# The minimum direct gap of crystals of three elements and the search for a prescribed value

One of 11 crystals of three elements with a minimum direct gap of 2.173 eV, within a tolerance of 0.200 eV, is sought. The candidates are calculated in turn with TASK, using GPAW. All calculations were performed on structures that had been relaxed with r2SCAN beforehand.

The mean atomic mass of each candidate is already known and is listed in the table below.

| candidate | structure | mean atomic mass (u) |
|---|---|---|
| ZnSiN2 | Pna2_1 | 30.4 |
| InAgSe2 | I-42d | 95.2 |
| Al3InSb4 | I-42m | 85.4 |
| Ge2SeS | R-3m | 64.1 |
| HfSi3O8 | P2/m | 32.6 |
| ZrGeO4 | P4/nbm | 38.0 |
| Sr2SiO4 | I4/mmm | 38.2 |
| Si3Ge4Sn | Amm2 | 61.7 |
| SrHfN2 | R-3m | 73.5 |
| ZrHf2O6 | I4/mmm | 60.5 |
| CaHfN2 | R-3m | 61.6 |

Among crystals of three elements, earlier results indicate that the minimum direct gap is mostly smaller where the mean atomic mass is higher. The candidates are selected with this in mind.

As the first candidate, ZrGeO4 is taken. Its minimum direct gap comes out as 4.859 eV.

To lower the result, a crystal with a higher mean atomic mass is required, and Ge2SeS, with 64.1 u, is selected. It gives 0.235 eV.

If the last two results are joined by a straight line, the target corresponds to a mean atomic mass of about 53.2 u. Among the remaining crystals, ZrHf2O6, at 60.5 u, lies nearest. It yields 4.906 eV.

This result is too high, so a crystal with a higher mean atomic mass is taken next: Si3Ge4Sn, with a mean atomic mass of 61.7 u. It gives 0.726 eV.

The value is too low. The next candidate is therefore CaHfN2, whose mean atomic mass is lower, at 61.6 u, and for which 2.261 eV is obtained.

With this, the crystal that was sought has been found.